To find the thickness of a film with (110) faces that brings the mean nearest-neighbour distance of ZnSe (zinc blende) to 2.3653 Å, within a tolerance of 0.0020 Å, a sequence of PBEsol calculations was run with VASP. Calculations are available only at 4, 8, 12 and 15.9 Å, so the answer has to be drawn from these settings.

At 8 Å, the initial calculation yields 2.3940 Å.

Being too high, the value calls for a second run to find the direction, and at 4 Å this yields 2.3645 Å.

Since this meets the target of 2.3653 Å within the tolerance, the search ended here, having required two runs in all.